## Screening crystals of space group P-6m2 by density of states near the Fermi level

Search among 11 crystals of space group P-6m2 for a density of states near the Fermi level of 0.708 states/eV per atom, within 0.030 states/eV per atom. Each candidate is calculated separately with rSCAN, using GPAW 26.7.0. The geometries come from an earlier relaxation with rev-vdW-DF2.

The mean atomic mass is already known for each candidate and is listed below.

| candidate | mean atomic mass (u) |
|---|---|
| CdSiSe2 | 74.6 |
| CdSiS2 | 51.2 |
| TaMoTe2S2 | 99.4 |
| WAsBr | 112.9 |
| TaMoSe4 | 98.8 |
| TiMoTe2S2 | 77.2 |
| ZrWSn2S4 | 80.1 |
| NbReS4 | 67.9 |
| NbReTe2S2 | 99.7 |
| NbPI | 83.6 |
| CdSiO2 | 43.1 |

The choice is guided by earlier results for crystals of space group P-6m2: in these, a higher mean atomic mass mostly comes with a higher density of states near the Fermi level.

1. First candidate: TaMoSe4, with 0.409 states/eV per atom.
2. The value is below the target. The next candidate, WAsBr, has a higher mean atomic mass of 112.9 u and yields 0.697 states/eV per atom.

The result is within the tolerance, so this is the crystal that was looked for.